## Searching crystals of four elements for a given elastic constant C12

The question now is which of 9 crystals of four elements has an elastic constant C12 of 114.2 GPa, to within 4.0 GPa. I calculate the elastic constant C12 with PBE in VASP, one candidate at a time.

Here is the mean nearest-neighbour distance of each candidate, as found in earlier calculations.

| candidate | structure | mean nearest-neighbour distance (Å) |
|---|---|---|
| CsLaNF | R3m | 2.68 |
| Zn2GeSnO6 | R3 | 1.97 |
| CaTiSO2 | P4/mmm | 2.21 |
| AlNiAgRu | F-43m | 2.64 |
| MnAlCoCu | P4mm | 2.52 |
| AlGaInSb3 | P3m1 | 2.72 |
| BaNb2PbO6 | Fm-3m | 2.22 |
| Zr2NiPtSn2 | R3m | 2.68 |
| Lu2GaInO6 | P-6m2 | 2.07 |

Earlier results for crystals of four elements show that those with a larger mean nearest-neighbour distance mostly have a lower elastic constant C12. I use this to guide my choice.

For Zr2NiPtSn2, the first candidate, I find 85.8 GPa. Too low, then. I move to MnAlCoCu, whose mean nearest-neighbour distance is smaller at 2.52 Å, and get 116.6 GPa. This is close enough to the target of 114.2 GPa, so I stop here with this crystal after two runs.